### Screening of crystals of space group Pnnm for a target value of lattice parameter c

This search concerns 11 crystals of space group Pnnm, of which one with a lattice parameter c within 0.040 Å of 3.043 Å is to be found. Each candidate is evaluated separately in the chgnet package with CHGNet 0.3.0.

The mean atomic mass is known for all candidates, as shown in the table.

| candidate | mean atomic mass (u) |
|---|---|
| CuAuSn2 | 124 |
| AlGaCu2O4 | 36 |
| CoNiAs2 | 67 |
| Fe2C | 41 |
| PtSi2 | 84 |
| FeSb2 | 100 |
| LaAuO2 | 92 |
| PtGe2 | 113 |
| RuSe2 | 86 |
| RuP2 | 54 |
| NiSb2 | 101 |

For crystals of space group Pnnm, earlier results indicate that the lattice parameter c is mostly larger where the mean atomic mass is higher. The candidates are chosen on this basis.

The search begins with NiSb2, giving 3.949 Å. Since the value was above the target, RuP2 was tried next, with a lower mean atomic mass of 54 u. The result was 3.054 Å. This crystal reproduces 3.043 Å within the tolerance and is therefore the one that was looked for.